A worked example: strain along [001] under uniaxial stress and the uniaxial stress of PbTe (rock salt)

Our question: at what strain along [001] under uniaxial stress does the uniaxial stress of PbTe (rock salt) reach 2.64 GPa, within 0.30 GPa? We answer it with PBEsol calculations in VASP 6.6.1. We can only run the calculation at a fixed set of settings. These are -2.4, -1.2, +1.2 and +2.4 %.

Run one, at -1.2 %, gives -1.63 GPa.

Physics tells us that more stretching needs more tensile stress. The value is too low, so we step to +2.4 %. The result is 2.57 GPa.

This is within the tolerance, and the search ends. In total we made two runs.